## Finding the biaxial strain in the (0001) plane that gives InAlN2 (R3m) a chosen strain normal to the plane

We want to find the biaxial strain in the (0001) plane at which the strain normal to the plane of InAlN2 (R3m) comes to -0.521 %, to within 0.050 %, and use PBEsol calculations in VASP for this purpose. It is worth keeping in mind that the runs are limited to a fixed set of settings, namely -1, -0.5, +0.5 and +1 %.

We start at +0.5 % and obtain -0.256 %. As a crystal that is stretched in a plane usually gets thinner across it, and the present value is too high, the search moves towards +1 %. With this setting we obtain -0.511 %. This agrees with the target within the tolerance, which concludes the search.